Out of 11 crystals that contain calcium, we want the one with a formation energy of -1.55 eV/atom, within 0.10 eV/atom. Candidates are calculated in turn with r2SCAN, using VASP 6.6.1. Here is the mean nearest-neighbour distance of each candidate, as found in earlier calculations.

| candidate | mean nearest-neighbour distance (Å) |
|---|---|
| CaZr2PbO6 (Cmmm) | 2.188 |
| SrCaNb2O6 (P4/mmm) | 2.168 |
| Ca4As2Se (P-6m2) | 2.804 |
| Ca3Ga8 (Immm) | 2.691 |
| CaMg2PN (P4/mmm) | 2.319 |
| Ba3Ca3GaBiO2 (P-4m2) | 2.713 |
| CaMgSnPBr3 (Pmmm) | 2.853 |
| SrCa2SbN (P4/mmm) | 2.676 |
| SrCaRu2O6 (Imm2) | 2.064 |
| Ca6Bi3Br2Cl (P31m) | 2.976 |
| CaIn3 (Cu3Au type) | 3.316 |

Earlier results for crystals that contain calcium show that those with a larger mean nearest-neighbour distance mostly have a higher formation energy. We use this to choose the next candidate.

1. We start with CaZr2PbO6: -3.15 eV/atom.
2. Too low, which points to a larger mean nearest-neighbour distance. CaMgSnPBr3, at 2.853 Å, gives -1.25 eV/atom.
3. Fit a straight line to the last two results and the target falls at a mean nearest-neighbour distance of roughly 2.748 Å. We take Ba3Ca3GaBiO2, with 2.713 Å, and get -1.55 eV/atom.

This is the crystal we were after, found after three runs.